Using GLLB-SC in GPAW, I look for the strain along [11-20] under uniaxial stress at which the band gap of Mo2SeS3 (P3m1) equals 0.797 eV, within 0.020 eV. I took crystal structures that had already been relaxed with PBE+D3(BJ). Runs are available at 0, +1.2, +2.4 and +3.6 % and at no other setting.

My first run, at +2.4 %, gives 0.905 eV. The value is above the target. With a single run I cannot tell the direction, so I try +3.6 % next and get 0.795 eV. Close enough: the search finishes here, after two runs in total. Between the runs, an interpolation puts the exact value of 0.797 eV at about +3.58 %.